**Matching a target mean nearest-neighbour distance within a set of crystals that contain cobalt**

Among 13 crystals that contain cobalt, we look for one with a mean nearest-neighbour distance of 2.29 Å, within 0.01 Å, calculating the mean nearest-neighbour distance with PBEsol in the unnamed code for one candidate at a time.

The table below gives the mean atomic mass of each candidate, which is known beforehand.

\begin{tabular}{lrr}
\hline
candidate & structure & mean atomic mass (u) \\
\hline
CoAu4 & I4/m & 169.36 \\
Co2NiCu8Ag4Rh & P4mm & 76.21 \\
Co2NiSi6 & I4/mmm & 38.34 \\
Fe4Co3Pt & Cmmm & 74.41 \\
Co3Mo & P6\_3/mmc & 68.19 \\
Co2Ni2Cu & R-3m & 59.76 \\
CoCuSn2 & P-3m1 & 89.97 \\
Co3Ag3Sn2 & R-3m & 92.23 \\
Co3Cu5 & P-6m2 & 61.82 \\
Co3Rh & Cu3Au type & 69.93 \\
CoIr2Si6 & Immm & 67.99 \\
CoPtIrRu & P4mm & 136.83 \\
LiCo2Ge & Heusler & 49.36 \\
\hline
\end{tabular}

In earlier results for crystals that contain cobalt, candidates with a higher mean atomic mass mostly also had a larger mean nearest-neighbour distance, so we let the mean atomic mass steer the search.

Calculating Co2Ni2Cu first, we find a mean nearest-neighbour distance of 2.43 Å.

Being above the target, this calls for a candidate with a lower mean atomic mass. Co2NiSi6, at 38.34 u, gives 2.29 Å.

This is close enough to 2.29 Å to satisfy the tolerance, and we take this crystal as the result.